Search over biaxial strain in the (0001) plane for a specified density of MgZnO2 (R3m)

This memo sets out a search for the biaxial strain in the (0001) plane giving MgZnO2 (R3m) a density of 4.58 g/cm³ within 0.01 g/cm³, using PET-MAD-S 1.6+D3(BJ) calculations in UPET. For this study, calculations are possible at -4.5, -3, -1.5 and 0 % and at no other setting.

The first run, at 0 %, gives 4.32 g/cm³.

The result stands too low, and stretching a crystal usually lowers its density. On that basis -1.5 % is chosen next and gives 4.41 g/cm³.

A straight line through the last two runs suggests -4.3 %. The nearest setting that can be used is -4.5 %, giving 4.59 g/cm³.

That is close enough to the target, and the search stops at this point.